The lattice parameter b of H9C14NO (P2_1/c) should come to 6.2728 Å, within 0.0300 Å. I search over the pressure, with r2SCAN+D3(BJ) in the unnamed plane-wave code. The available settings are 1.5, 3, 4.5 and 6 GPa, and nothing in between.

Starting point 3 GPa. Result: 6.3275 Å. So far the result is too high. I know that pressure usually shortens the lattice parameters. That points to 6 GPa, and there I got 6.0913 Å. Bracketed by 3 GPa and 6 GPa. I try 4.5 GPa, which lies between, and get 6.2008 Å. There is no setting to report. The target sits between the results for the adjacent settings 3 GPa and 4.5 GPa, and neither is close enough. Of the two, 3 GPa is closer (6.3275 Å). On a straight line between them, 6.2728 Å corresponds to about 3.6 GPa.